The aim is to find the pressure at which the mean nearest-neighbour distance of ZrTi6PtSi8 (Pm) reaches 2.4693 Å, within 0.0020 Å, using PET-OMAD-S calculations in UPET. The available settings are 0, 2.5, 5 and 7.5 GPa, and runs at settings in between are not possible.

The first run, at 0 GPa, gives 2.4817 Å. So far the result is too high. It is known that pressure usually brings the atoms closer together. Following this, the search moves to 2.5 GPa and obtains 2.4693 Å. That is close enough to 2.4693 Å, and the search stops after two runs.